# The share of Te replaced by Se at which MgTe (wurtzite) reaches a target maximum zone-centre vibration frequency

We look for the share of Te replaced by Se that brings the maximum zone-centre vibration frequency of MgTe (wurtzite) to 289 cm⁻¹ within 1 cm⁻¹, calculating with PET-OMAD-S in UPET. Within this protocol, a run can be made at each of 0, 25, 50, 75 and 100 %, and at no setting outside this list.

A first calculation at 100 % returns 302 cm⁻¹. The value obtained at the extreme setting used first is too high. This leaves only the settings on one side to be examined, beginning with 50 %, for which the calculation gives 288 cm⁻¹. This value satisfies the tolerance, so the protocol stops at this point. If the runs are interpolated, the setting for exactly 289 cm⁻¹ comes out at roughly 53.6 %.